The question is which of 12 crystals of space group R3 that contain oxygen has a lattice parameter a of 5.08 Å, within 0.02 Å. We calculate the lattice parameter a one candidate at a time with SevenNet-0+D3(BJ) in SevenNet 0.13.0.

For reference, the known values of mean atomic mass are:

```
candidate   mean atomic mass (u)
ZnCdP2O6                    33.6
MgZnSi2O6                   24.2
Al2GaInO6                   33.5
Mg2SiSnO6                   29.1
Cd2SiGeO6                   42.2
MgCdSn2O6                   47.0
MgZnSn2O6                   42.3
GaIn3O6                     51.0
ScAlGaInO6                  35.2
Zn2HgO3                     63.2
LiTa2AuO6                   66.2
MgZnGe2O6                   33.1
```

The choice is guided by earlier results for crystals of space group R3 that contain oxygen, where a higher mean atomic mass usually came with a larger lattice parameter a.

Our first run is on LiTa2AuO6, which gives 5.38 Å.

Above target, so on to GaIn3O6, where the mean atomic mass is lower (51.0 u). It gives 5.43 Å.

The result for GaIn3O6 moved away from the target, against the rule of thumb, so mean atomic mass is clearly not the whole story. We carry on. Since the value is too high, we try ScAlGaInO6, which has a lower mean atomic mass of 35.2 u. Result: 5.19 Å.

Linear estimate from the last two results: a mean atomic mass of about 28.0 u. Among the candidates left, Mg2SiSnO6 is closest (29.1 u) and gives 5.07 Å.

This crystal fits the requirement, which wraps up the search after four runs.